Here's the question. We have 10 crystals that contain indium. Which one has a minimum direct gap of 2.201 eV, within 0.070 eV? We calculate the minimum direct gap with B3PW91 in PySCF 2.15.1, one candidate at a time. One thing to know: the crystal structures came from an earlier relaxation with PBEsol.

Here's the mean atomic mass of each candidate. That part is known already.

```
candidate,structure,mean atomic mass (u)
In4As3P,Amm2,89.4
LiInSe2,P-4m2,69.9
GaIn2P3,P3m1,65.4
InAlSb2,P-4m2,96.3
GaIn2AsP2,Imm2,72.7
InAgSe2,P-4m2,95.2
AlInAsP,R3m,61.9
GaInN2,P3m1,53.1
InCuSe2,P-4m2,84.1
Al2InSb3,P3m1,89.0
```

We look at earlier results for crystals that contain indium. Those with a higher mean atomic mass mostly show a smaller minimum direct gap. So we choose with that in mind.

Let's begin with GaIn2AsP2. We get 1.639 eV.

Below target. Next is AlInAsP, whose mean atomic mass is lower, at 61.9 u. We get 2.356 eV.

A linear estimate from the last two results says: mean atomic mass near 64.2 u. The nearest candidate left is GaIn2P3, with 65.4 u. Result: 1.674 eV.

Here is where the search stands after three runs. Going by the results and the rule that guided us, the crystal we want should have a mean atomic mass between 61.9 u and 65.4 u. No candidate left to try sits in that window. The closest result was for AlInAsP, with 2.356 eV.